This section determines the pressure at which Cu (fcc) attains a density of 9.70 g/cm³, within 0.07 g/cm³, using r2SCAN calculations carried out in the unnamed code. Calculations are available at -2, -1, 0, 0.9, 2.1, 4.5, 9, 15, 22.5 and 30 GPa and at no other settings.

A first calculation is made at -2 GPa and returns 9.11 g/cm³. The value so far is too low. Since pressure raises the density, the next setting is 4.5 GPa, which gives 9.46 g/cm³. Fitting a straight line to the last two runs gives an estimate of about 8.96 GPa for the target. With 9 GPa as the nearest available setting, the result is 9.68 g/cm³. Here the result agrees with the target of 9.70 g/cm³ to within the tolerance, and the search closes after three runs.

All runs described above are collected in the following table, in the order in which they were carried out.

| pressure (GPa) | density (g/cm³) |
|---|---|
| -2 | 9.11 |
| 4.5 | 9.46 |
| 9 | 9.68 |